Finding the biaxial strain in the (110) plane that gives Si (diamond) a chosen volume per atom

Which biaxial strain in the (110) plane gives Si (diamond) a volume per atom of 20.29 Å³, to within 0.06 Å³? PBEsol runs in GPAW settle this. Only the settings -1, 0, +1 and +2 % are available for runs.

Starting at 0 %, the result is 20.13 Å³. So far the value is too low, and stretching a crystal usually gives it more volume. Hence the next run uses +2 %. Result: 20.74 Å³. The target lies between the results at 0 % and +2 %, so the next run is at +1 %. It gives 20.43 Å³. The search ends without a match. Between 0 % and +1 % the result passes through 20.29 Å³, but neither run falls within the tolerance. +1 % comes closest with 20.43 Å³, and a straight line between the two results suggests about +0.5 %.